The task is to bring the volume per atom of Mn3Co3Sn2 (P-4m2) to 13.807 Å³, within 0.020 Å³, by changing the biaxial strain in the (001) plane. Each run is a MACE-MPA-0 calculation in MACE 0.3.16. The available settings are -2.4, -1.6, -0.8 and 0 %. Runs at any other setting are not possible.

The first run, at 0 %, gives 14.024 Å³. With the value too high, and knowing that stretching a crystal usually gives it more volume, we choose -0.8 %. This run gives 13.915 Å³.

We draw a straight line through the last two results. It meets the target near -1.59 %. We run at -1.6 %, the closest setting, and get 13.801 Å³. The value matches 13.807 Å³ within the tolerance, and no further run is needed.

The table below lists all runs in the order they were made.

| strain (%) | volume per atom (Å³) |
|---|---|
| 0 | 14.024 |
| -0.8 | 13.915 |
| -1.6 | 13.801 |